For 9 crystals of space group P4/mmm, the transverse speed of sound is computed one by one with PBE using CP2K, until a value of 2.34 km/s within 0.10 km/s is found.

The following table gives the mean atomic mass, already known, for every candidate.

| candidate | mean atomic mass (u) |
|---|---|
| SnPb3Te4 | 156.3 |
| Al2CuRh | 55.1 |
| ZrHfCN | 73.9 |
| ZrTiN2 | 41.8 |
| ZrTiC2 | 40.8 |
| Li2AlPb | 62.0 |
| Ge4Se3S | 69.9 |
| MnPd | 80.7 |
| TiNbPC | 45.9 |

Among crystals of space group P4/mmm, those with a higher mean atomic mass have mostly been found to have a lower transverse speed of sound. The choice is guided accordingly.

A first calculation is made for Al2CuRh, giving 3.06 km/s. Since the result is too high, a higher mean atomic mass is required. The candidate ZrHfCN (73.9 u) gives 4.35 km/s. Contrary to the rule of thumb, the result for ZrHfCN moved away from the target. The mean atomic mass is therefore not a sufficient guide, and the search is continued. As the value lies above the target, SnPb3Te4 is selected, having a higher mean atomic mass of 156.3 u. It gives 1.90 km/s. The value falls short of the target. Next, MnPd is chosen for its lower mean atomic mass (80.7 u), and 2.40 km/s is obtained. This is the crystal that was sought, and the search ends after four runs.